This search covers 10 crystals that contain scandium. We seek a band gap of 0.519 eV within 0.100 eV. Each candidate is calculated in turn with PBE in VASP.

The table lists the formation energy of each candidate, taken from earlier calculations.

| candidate | formation energy (eV/atom) |
|---|---|
| Ba2ScNbO6 (Fm-3m) | −3.126 |
| Y2ScAlN4 (I4/mmm) | −1.375 |
| ScBN2 (Pna2_1) | −1.132 |
| ScAl5WO12 (P1) | −2.796 |
| La2ScGaO6 (P-6m2) | −3.048 |
| La3ScAl2O9 (P4/mmm) | −3.300 |
| ScB3N4 (P-43m) | −0.619 |
| ScNbSi2O8 (I-4m2) | −2.887 |
| ScBiTeO2 (I4mm) | −1.789 |
| ScZn2SbO6 (Fm-3m) | −1.373 |

Among crystals that contain scandium, those with a higher formation energy mostly have a smaller band gap, according to earlier results. The search uses this trend.

The search begins with Ba2ScNbO6, which gives 2.728 eV.

Since the value is too high, we try ScZn2SbO6. Its formation energy of −1.373 eV/atom is higher. The result is 0.000 eV.

A straight line through the last two results puts the target at a formation energy of about −1.707 eV/atom. Of the remaining candidates, ScBiTeO2 comes nearest, at −1.789 eV/atom. It gives 0.595 eV.

This crystal is the one sought, and the search stops.